The density of Y2CdS4 (spinel) depends on the biaxial strain in the (001) plane. Using PBEsol in the unnamed code, we search for the setting that brings it to 4.13 g/cm³, within 0.01 g/cm³. Calculations can be carried out only at the following settings: -3, -1.5, 0, +1.5 and +3 %.

A first calculation is made at 0 %. The result is 4.03 g/cm³. It is known that stretching a crystal usually lowers its density. With the present value too low, the search therefore continues with -1.5 %, and the result is 4.08 g/cm³. According to a straight line through the last two points, the target lies at roughly -3.0 %. At -3 %, the nearest available setting, the value is 4.13 g/cm³. The result falls within the tolerance, and the search stops after three runs.